For GeSnO4 (P2_1/c), the biaxial strain in the (001) plane is sought at which the band gap amounts to 1.82 eV, with a tolerance of 0.03 eV. Calculations with SCAN in VASP 6.6.1 serve to find it. All calculations were performed on structures that had been relaxed with PBEsol beforehand. The settings open to calculation are restricted to -1.6, -0.8, 0, +0.8 and +1.6 %.

The first run, at +1.6 %, gives 1.14 eV. A value that is too low was obtained in the first run, which used the end point of the range of settings. The remaining settings all lie on one side of it, and 0 % is taken next. It gives 1.47 eV. A straight line through the last two runs reaches the target at about -1.70 %. The nearest available setting is -1.6 %, which gives 1.81 eV. This is within the tolerance, and the search ends.